Target ionisation energy of TiO2 (rutile): determination of the thickness of a film with (100) faces

Calculations with r2SCAN in VASP determine the thickness of a film with (100) faces at which the ionisation energy of TiO2 (rutile) comes to 8.120 eV, within 0.020 eV. Settings other than 4.6, 6.9, 9.2 and 11.5 Å are not available.

The search begins at 11.5 Å, giving 7.969 eV. The first run sat at one end of the settings and fell short of the target. Only one side is left to search, so 9.2 Å comes next, with 8.030 eV.

Moving further in the same direction, a run at 6.9 Å gives 8.133 eV. The target 8.120 eV is met within the tolerance, which ends the search after three runs.

Below, the same runs appear in the order in which they were carried out.

| thickness (Å) | ionisation energy (eV) |
|---|---|
| 11.5 | 7.969 |
| 9.2 | 8.030 |
| 6.9 | 8.133 |